A target band gap among crystals of space group C2 that contain oxygen

Target: a band gap of 1.91 eV, within 0.20 eV. Candidates: 8 crystals of space group C2 that contain oxygen. Each is calculated in turn with r2SCAN+rVV10, using VASP. Relaxation of the structures was done first, with r2SCAN.

For all candidates, the mean atomic mass is already available:

```
candidate     mean atomic mass (u)
Lu3Y3Ta2O14                  62.61
K2TaNbO6                     44.80
La3YTe4O4                    90.00
Na2TaNbO6                    41.58
Zr6TiGeO16                   38.49
Rb2NaTi2AgO6                 41.13
LaY3Te4O4                    81.67
Ta2AsPO10                    44.84
```

In earlier results for crystals of space group C2 that contain oxygen, mean atomic masses and band gaps mostly move in opposite directions. A higher mean atomic mass thus suggests a smaller band gap. Zr6TiGeO16 is calculated first and gives 4.00 eV. Too high, so next a crystal with a higher mean atomic mass: Lu3Y3Ta2O14, at 62.61 u. It gives 3.90 eV. Since the value is too high, the next candidate has a higher mean atomic mass: LaY3Te4O4, with 81.67 u. Result: 0.00 eV. All three runs are done, and none gives the wanted crystal. By the search rule and the results, its mean atomic mass should be between 62.61 u and 81.67 u, but no untried candidate falls there. The closest result was 0.00 eV, for LaY3Te4O4.